Target: an ionisation energy of 6.55 eV ± 0.01 eV for MoO2 (single layer). Parameter varied: biaxial strain in its plane. Method: PBEsol, the unnamed code. Calculations can be carried out at the following settings only: 0, +1, +2 and +4 %.

Run 1, at 0 %, gives 6.63 eV. The first run used an end setting of the range and its result was too high, so only settings on one side remain. The next is +2 %, which gives 6.47 eV. The last two runs, joined by a straight line, place the target at about +1.0 %. At +1 %, the nearest setting available, the result is 6.54 eV. This meets the target of 6.55 eV within the tolerance, and the search stops here.

The table below records every run in the sequence in which it was made.

```
strain (%)  ionisation energy (eV)
0                             6.63
2                             6.47
1                             6.54
```